The formation energy is calculated with PBEsol in VASP 6.6.1 for one candidate at a time, until one of 10 crystals that contain bismuth gives −1.66 eV/atom within 0.06 eV/atom. For each candidate, the mean nearest-neighbour distance from previous calculations is shown in the table below.

| candidate | structure | mean nearest-neighbour distance (Å) |
|---|---|---|
| AlCoBi2O6 | R3 | 1.995 |
| Zr2InBiTe2 | P-4m2 | 2.997 |
| LaScAlBiO6 | P4/n | 2.022 |
| FeCoBi2O6 | R3 | 2.006 |
| SrHfBi6 | P4/mmm | 3.324 |
| Na2BiSbO6 | R3 | 2.066 |
| BaSrBi5Sb | P4/mmm | 3.494 |
| Cu4BiAs3S4 | Pm | 2.290 |
| Al2Ga3Bi2P3 | R3m | 2.435 |
| AgBiSe2 | P4/mmm | 2.834 |

In choosing among the candidates, use is made of the observation that, for crystals that contain bismuth, a larger mean nearest-neighbour distance mostly goes with a higher formation energy.

The search starts with Al2Ga3Bi2P3, for which −0.09 eV/atom is obtained.

The result is too high. AlCoBi2O6, whose mean nearest-neighbour distance is smaller at 1.995 Å, follows and gives −1.66 eV/atom.

With two runs made in total, this crystal is identified as the one sought.